Problem: find the pressure for which the mean nearest-neighbour distance of Zr2TiGeO8 (Cm) is 1.8785 Å, within 0.0020 Å. Method: calculations with PBEsol, carried out in VASP. Only the settings 0, 5, 10, 15 and 20 GPa are available for the runs, so the answer has to be one of these.

The first run, at 0 GPa, gives 1.8896 Å.

The value so far is too high. Since pressure usually brings the atoms closer together, the next setting to try is 10 GPa, which gives 1.8665 Å.

A straight line through the last two runs reaches the target at about 4.8 GPa. The nearest available setting is 5 GPa, which gives 1.8773 Å.

This meets the target of 1.8785 Å within the tolerance, and the search ends.